# Ca5As3H (P6_3/mcm): band gap against biaxial strain in the (0001) plane

This run series determines the biaxial strain in the (0001) plane at which the band gap of Ca5As3H (P6_3/mcm) reaches 1.549 eV, within 0.005 eV. Each run is a B3LYP calculation in VASP. Before these calculations, the structures had been relaxed with PBEsol. The available settings are limited to -2, -1, 0, +1 and +2 %.

Run one uses +2 %. It yields 1.500 eV. With +1 %, the second run gives 1.524 eV. It is chosen because the first run, made at the end of the range, gave a value that is too low. Only one side of the range was left to search. A linear estimate from the last two runs puts the target near 0.0 %. The closest setting that can be used is 0 %. It gives 1.546 eV. The result matches the target of 1.549 eV within the tolerance. No further runs are needed.